**Maximum zone-centre phonon frequency without LO shift as a selection criterion for crystals of space group P-62m**

Calculations with MACE-MPA-0 in MACE 0.3.16 are carried out on 10 crystals of space group P-62m, one at a time, to find one with a maximum zone-centre phonon frequency without LO shift of 503 cm⁻¹, within 10 cm⁻¹.

Earlier calculations provide the bulk modulus for every candidate, as summarised in the following table.

| candidate | bulk modulus (GPa) |
|---|---|
| Hf3Bi2S3 | 66.3 |
| FeMoB | 261.9 |
| InPd5 | 142.4 |
| TaW2N3 | 462.4 |
| Hf3P2S3 | 101.7 |
| Ta6As5P | 218.5 |
| CaAlCd | 40.2 |
| CoMoGe | 216.9 |
| Hf3Sb2S3 | 72.8 |
| Hf3As2S3 | 87.6 |

Among crystals of space group P-62m, a higher bulk modulus has mostly been found together with a higher maximum zone-centre phonon frequency without LO shift in earlier results, and the search is directed accordingly. Starting with Hf3Sb2S3, the result obtained is 298 cm⁻¹. As the result is too low, a candidate with a higher bulk modulus is taken next. For FeMoB (261.9 GPa), the calculation gives 504 cm⁻¹. This crystal meets the criterion, and no further candidates need to be examined.